Finding the biaxial strain in the (111) plane at which Ba2HfTiO6 (Fm-3m) reaches a target band gap

At what biaxial strain in the (111) plane does Ba2HfTiO6 (Fm-3m) reach a band gap of 2.311 eV, within 0.010 eV? Calculations with PBEsol in VASP 6.6.1 can answer that, as follows. Of all the settings one might want, only 0, +0.5, +1 and +1.5 % can actually be computed.

Starting at 0 %, the calculation gives 2.446 eV. The first run used a setting at one end of the range, and its value came out too high. That leaves only the settings on one side, so the next run uses +0.5 %. It gives 2.393 eV. The linear estimate from the last two runs is about +1.27 %. The nearest setting I can use is +1.5 %, and it gives 2.287 eV. Going between +0.5 % and +1.5 %, where the target must lie, the run at +1 % gives 2.340 eV. The search ends without a match. Settings +1 % and +1.5 % are neighbours, and their results bracket 2.311 eV, yet both fall outside the tolerance. Of the two, +1.5 % comes closest at 2.287 eV. Interpolating linearly between them puts the target at roughly +1.27 %.